Using UPET with PET-MAD-S 1.6, we search for the biaxial strain in the (11-20) plane at which the volume per atom of Hf2Mo2C3 (R3m) equals 12.74 Å³ to within 0.04 Å³. Calculations can be run only at the settings 0, +1, +2 and +3 %.

We start with +2 % and obtain 12.86 Å³. The result is too high. Physics helps with the next choice here: stretching a crystal usually gives it more volume. Following this, we move to 0 %, which gives 12.52 Å³. Fitting a straight line to the last two points, we expect the target at roughly +1.3 %. The closest available choice, +1 %, yields 12.68 Å³. No available setting meets the target of 12.74 Å³. It lies between the results for the neighbouring settings +1 % and +2 %, yet both miss it by more than the tolerance. The best we can offer is +1 %, which gives 12.68 Å³, and a linear interpolation puts the target at roughly +1.3 %.